Using PBE+D3(BJ) in VASP 6.6.1, we look for the strain along [1-100] under uniaxial stress that brings the density of Ga3InSe3S (P3m1) to 4.93 g/cm³, within 0.01 g/cm³. The set of allowed settings is limited to 0, +1.5, +3 and +4.5 %.

At 0 %, the first run gives a value of 4.97 g/cm³.

At this point the value is too high. It is known that stretching a crystal usually lowers its density, so the search moves to +1.5 %. The result there is 4.93 g/cm³. This meets the tolerance, and the search finishes.